Crystals of four elements screened for a target minimum direct gap

Which of 11 crystals of four elements has a minimum direct gap of 2.52 eV, within 0.10 eV? To answer this, the minimum direct gap is calculated with BLYP in Quantum ESPRESSO for one candidate after another. Before these calculations, the structures were relaxed with PBE.

Below is a table of the candidates and their known mean atomic mass.

| candidate | mean atomic mass (u) |
|---|---|
| NaLiAs2F12 (R-3m) | 25 |
| Y2ScInO6 (R3) | 43 |
| HfTiPb2O6 (Pmm2) | 74 |
| WSi2PbO8 (Pm) | 48 |
| Sc3In3B2N8 (P3m1) | 38 |
| ScGa2InO6 (R3) | 40 |
| ZrTiPb2O6 (Pmm2) | 65 |
| LuAlGaN3 (Imm2) | 52 |
| AlGa2BN4 (Cm) | 29 |
| ScAl2InO6 (R3) | 31 |
| Sc2AlBiO6 (R3) | 42 |

Earlier results for crystals of four elements show that those with a higher mean atomic mass mostly have a smaller minimum direct gap. This guides the choice of candidates.

A first calculation for AlGa2BN4 gives a minimum direct gap of 2.80 eV.

That is too high. A candidate with a higher mean atomic mass is needed, so ScAl2InO6 (31 u) comes next and gives 3.53 eV.

Against expectation, ScAl2InO6 lies further from the target. The mean atomic mass alone does not decide the outcome, so the search goes on. Since the value is too high, the next choice is Y2ScInO6, with a higher mean atomic mass of 43 u. The result is 3.92 eV.

For Y2ScInO6, the value moved away from the target rather than toward it. The mean atomic mass is therefore not all that counts, and the search goes on. Since the value is too high, the next choice is ZrTiPb2O6, with a higher mean atomic mass of 65 u. The result is 2.48 eV.

The result lies within the tolerance, which makes this the crystal the search set out to find.